Crystals that contain antimony and their densities: finding a match

We have 11 crystals that contain antimony and want one whose density is 5.106 g/cm³, plus or minus 0.060 g/cm³. One candidate at a time, we calculate it with PET-OMAD-S in UPET.

The table gives the mean atomic mass for each candidate, which we have already.

\begin{tabular}{lr}
\hline
candidate & mean atomic mass (u) \\
\hline
In2Sb2Te5Se (Cm) & 119 \\
AlGaIn4Sb2P4 (Cm) & 77 \\
Sc2SbAs (P4/mmm) & 72 \\
SbSe3 (P4/mmm) & 90 \\
Sc3SbTe5Se (Cm) & 97 \\
InB3Sb4 (R3m) & 79 \\
AuSbTeSe (R3m) & 131 \\
B12BiSb2As3P6 (Pm) & 41 \\
ZnSiSb2 (P3m1) & 84 \\
Al2InSbN2 (I-4m2) & 53 \\
B3SbN2 (I-4m2) & 30 \\
\hline
\end{tabular}

We can lean on what is known for crystals that contain antimony. There, those with a higher mean atomic mass have mostly shown a higher density, and this guides the choice.

We start with In2Sb2Te5Se, and its density comes out at 6.673 g/cm³.

We're over the target, so the next candidate should have a lower mean atomic mass. InB3Sb4 has 79 u, and it comes out at 6.206 g/cm³.

Since that's too high, we look for a lower mean atomic mass. For Al2InSbN2 the mean atomic mass is 53 u, and the result is 5.202 g/cm³.

If we draw a straight line through the last two points, the target sits at a mean atomic mass near 51 u. The closest remaining candidate is B12BiSb2As3P6, at 41 u, which gives 5.063 g/cm³.

So this crystal is the match, and the search ends after four runs.